At which strain along [010] under uniaxial stress does the minimum direct gap of LaCuS2 (P2_1/c) come to 1.28 eV, within 0.01 eV? Calculations with PBE in SIESTA answer this. Runs are possible at -2, -1, 0, +1 and +2 % only.

The search begins at 0 %, which yields 1.32 eV. The result lies above the target. A second run at +2 % shows the direction and gives 1.25 eV.

The last two runs, joined by a straight line, point to about +1.1 %. The search takes +1 %, the nearest available, and obtains 1.29 eV. With this result inside the tolerance, the search concludes after three runs.